**Matching a desired longitudinal speed of sound across crystals that contain scandium**

The aim was to identify, among 14 crystals that contain scandium, a crystal whose longitudinal speed of sound is 7.672 km/s to within 0.200 km/s, with each candidate calculated in turn by SevenNet-l3i5 in SevenNet 0.13.0. The table below gives the known mean atomic mass for all candidates.

| candidate | structure | mean atomic mass (u) |
|---|---|---|
| Y2Sc2AlN5 | R3m | 36.47 |
| Gd4Lu3ScO12 | P-1 | 69.54 |
| Y2ScAl2N5 | R3m | 34.68 |
| YScInN3 | I4mm | 48.45 |
| Sc2TaNbRu4 | P4/nmm | 96.01 |
| MgScInC | P-6m2 | 49.02 |
| LaScAu2O4 | C2/m | 80.23 |
| Sc2GeTe2Se2 | R-3m | 82.24 |
| ScZn4InO7 | P6_3/mmc | 41.02 |
| Sc4GaN5 | I4/mmm | 31.96 |
| Sc3AlGa4O12 | R3 | 31.64 |
| Sc4InN5 | C2/m | 36.47 |
| YScAl2O6 | P-3m1 | 28.38 |
| YScIn2N4 | P2/m | 52.44 |

Among crystals that contain scandium, a higher mean atomic mass has mostly gone with a lower longitudinal speed of sound in earlier results, and the choice of candidates is guided by this.

Calculated first, Y2ScAl2N5 has a longitudinal speed of sound of 7.034 km/s.

Since the result falls short of the target, we moved to a lower mean atomic mass and calculated YScAl2O6 (28.38 u), obtaining 8.383 km/s.

On a linear estimate, the target should be met at a mean atomic mass near 31.70 u. Sc3AlGa4O12, with a mean atomic mass of 31.64 u, is the nearest of the remaining crystals and gives 7.619 km/s.

This crystal is therefore the one that was looked for, and the search ends after three runs.